The question here is at which strain along [001] under uniaxial stress the transverse strain of GeSnO4 (Cmmm) reaches -0.5 %, within 0.1 %. Calculations with PET-MAD-S 1.6 in UPET 0.3.1 are used to answer it. Within this work, runs are possible at -3, -1.5, +1.5 and +3 % and at no other settings.

A first run is made at +3 % and gives -1.0 %. It is known that a crystal that is stretched in one direction usually shrinks across it. With the present value too low, the next run therefore uses +1.5 %, which yields -0.5 %. The tolerance is satisfied at this point, which concludes the search.